Finding the biaxial strain in the (0001) plane at which ScZnInO4 (R3m) reaches a target band gap

For ScZnInO4 (R3m), which biaxial strain in the (0001) plane brings the band gap to 1.810 eV, within 0.003 eV? We calculate it with revTPSS, using VASP. The atoms sit where a prior r2SCAN relaxation put them. Only -2, -1, 0, +1 and +2 % are possible settings for a run here.

We start at 0 % and get 1.816 eV. Too high, and with a single point the direction is unclear. A second run at -2 % gives 1.841 eV. That step went the wrong way, so we try +1 %, on the other side. It gives 1.800 eV. 0 % and +1 % are neighbouring settings, and the target of 1.810 eV lies between their results. Neither result is within the tolerance, though. The closer one is 0 %, at 1.816 eV. A straight line between the two results reaches 1.810 eV at about +0.4 %.